At which pressure does the minimum direct gap of BaF2 (fluorite) reach 6.8 eV, within 0.1 eV? Calculations with PBE+D3(BJ) in GPAW answer this. The choice is limited to 0, 2, 4, 6 and 8 GPa, since runs are possible only there.

The search starts at 6 GPa, which gives 7.2 eV. This is too high, and one run does not show which way to go, so a second run follows at 2 GPa. It gives 7.0 eV. A straight line through the last two runs reaches the target at about -2.0 GPa. The nearest available setting, 0 GPa, gives 6.8 eV. That lies close enough to the target of 6.8 eV, and the search stops here.